Which of 12 crystals of space group P4/nmm has a c-axis product of resistivity and mean free path of 25.363 ×10⁻¹⁶ Ω m², give or take 0.900 ×10⁻¹⁶ Ω m²? To answer this, we calculate the c-axis product of resistivity and mean free path of one candidate after another, using r2SCAN in the unnamed code.

From earlier calculations we know the volume per atom of each candidate, and these values are collected in the table that follows.

```
candidate  volume per atom (Å³)
VSiGe                    13.527
ZrS                      18.024
Ti2Pd                    16.250
NiRu                     12.080
RuMoN                    11.426
VAu                      15.482
TaVGe                    15.155
PtRu                     14.393
YTiSn                    24.106
PdRu                     14.228
ZrTaN                    14.458
PtRh                     14.518
```

Among crystals of space group P4/nmm, earlier results show that the c-axis product of resistivity and mean free path is mostly larger when the volume per atom is larger, which gives us a sensible order in which to test the candidates.

Our first choice is NiRu. Its c-axis product of resistivity and mean free path is 6.268 ×10⁻¹⁶ Ω m². Because the value is below the target, we look for a larger volume per atom and take Ti2Pd (16.250 Å³). Its result is 29.878 ×10⁻¹⁶ Ω m². From the last two results, a linear estimate gives a volume per atom of roughly 15.453 Å³. Among the candidates left, VAu is nearest with 15.482 Å³. The result is 25.272 ×10⁻¹⁶ Ω m². The search among the crystals is complete, since this one meets the target of 25.363 ×10⁻¹⁶ Ω m².